### A crystal with the wanted maximum gap near the Fermi level, picked from point defects in crystals that contain tantalum

Goal: find which of 16 point defects in crystals that contain tantalum has a maximum gap near the Fermi level of 0.815 eV, within 0.100 eV. We calculate the maximum gap near the Fermi level one candidate at a time with PBEsol in VASP 6.6.1.

Earlier calculations give the distance to the site's neighbours for all candidates, collected in this table.

| candidate | crystal structure | defect | mean distance to neighbours (Å) |
|---|---|---|---|
| LaTaO4 | Cmc2_1 | Ru-doped, cell of 24 atoms | 1.9499 |
| TaPO5 | C2/c | Sn-doped, cell of 28 atoms | 1.9297 |
| Ta2O5 | C2/m | 5% P | 2.4267 |
| TaVO5 | Pnma | W-doped, cell of 28 atoms | 1.7784 |
| LiTaO3 | R3c | Ti-doped, cell of 40 atoms | 1.9693 |
| TaNbAl2O8 | Cm | 4.17% P | 2.3611 |
| LiTaS2 | P6_3/mmc | Mg-doped, cell of 32 atoms | 2.5438 |
| Ba2TaBiO6 | R-3 | Pb-doped, cell of 40 atoms | 2.3248 |
| KLiTa2O6 | R3 | Ba-doped, cell of 40 atoms | 2.8040 |
| Ba2TaAlO6 | P4/mmm | Zn-doped, cell of 40 atoms | 2.1634 |
| TaAlO4 | I4_1md | Zr-doped, cell of 36 atoms | 2.0718 |
| KTaO3 | cubic perovskite | Ti-doped, cell of 40 atoms | 1.9989 |
| YTaO4 | P2/c | Nb-doped, cell of 24 atoms | 2.0211 |
| MgTa2O6 | P4_2/mnm | Hf-doped, cell of 36 atoms | 2.0602 |
| TaCu3S4 | P-43m | 25% Cl | 2.7938 |
| TaNbO5 | P2/m | Zr-doped, cell of 28 atoms | 2.0768 |

Among point defects in crystals that contain tantalum, a larger distance to the site's neighbours mostly goes with a smaller maximum gap near the Fermi level in earlier results. We use that to guide the choice. We started with Zn-doped Ba2TaAlO6. Its maximum gap near the Fermi level comes out at 0.930 eV. Too high, so we chose Pb-doped Ba2TaBiO6, with a larger distance to the site's neighbours of 2.3248 Å. It gives 1.435 eV. Not what the rule of thumb predicted: Pb-doped Ba2TaBiO6 is further off. Distance to the site's neighbours isn't everything here. On to the next. Since the value exceeds the target, the next candidate is Mg-doped LiTaS2, whose distance to the site's neighbours is larger at 2.5438 Å. Its result is 0.451 eV. The linear estimate points to a distance to the site's neighbours of about 2.4628 Å. Closest among the rest is Ta2O5 with 5% P, with 2.4267 Å. Result: 0.859 eV. This is the crystal we were looking for, found after four runs.